The aim is to find the strain along [010] under uniaxial stress at which the transverse strain of Co5Ru (P2/m) reaches -0.220 %, within 0.040 %. Calculations with SevenNet-0 in SevenNet are used to answer this. Runs can be performed at -1, -0.5, +0.5 and +1 %, and at no settings in between.

The first run, at +1 %, gives -0.388 %.

At this point the result is too low. It is known that a crystal that is stretched in one direction usually shrinks across it. This points the search toward +0.5 %, where the value is -0.195 %.

At +0.5 %, the calculation gives -0.195 %, which meets the target of -0.220 %. In total, two runs were needed.